At which pressure does the density of Sc2AlInN4 (Pmmm) come to 5.866 g/cm³, within 0.020 g/cm³? The question was answered with LDA calculations carried out in CP2K. Runs are available at 0, 5, 10, 15 and 20 GPa and at no other settings, which means the setting in question can only be one of these.

The initial run is made at 15 GPa and gives 5.965 g/cm³. It is known that pressure raises the density. With the current value too high, this pointed the search toward 5 GPa, and the run there gave 5.741 g/cm³. A straight line through the last two runs reaches the target at about 10.6 GPa, so the nearest available setting, 10 GPa, is taken next and gives 5.856 g/cm³. Since the value is within the tolerance, the search ends at this run, having used three runs in total.